The target is a mean nearest-neighbour distance of 1.910 Å for TiSi2C3 (P3m1), with a tolerance of 0.001 Å. Runs with PET-OMat-S in UPET are made at different values of the biaxial strain in the (0001) plane until it is met. The accessible settings are limited to -2.25, -1.5, -0.75 and 0 %.

A first run at 0 % gives 1.922 Å. So far the value is too high. The relevant fact is that stretching a crystal usually moves its atoms apart. Accordingly, -0.75 % is tried next. Its result is 1.917 Å. The last two runs define a straight line that meets the target at roughly -1.80 %. The setting -1.5 % lies closest to this. It gives 1.910 Å. This result is within the tolerance. No further run is needed.

Table 1 gathers the runs described in this section. Each row corresponds to one run, in the order performed.

| strain (%) | mean nearest-neighbour distance (Å) |
|---|---|
| 0 | 1.922 |
| -0.75 | 1.917 |
| -1.5 | 1.910 |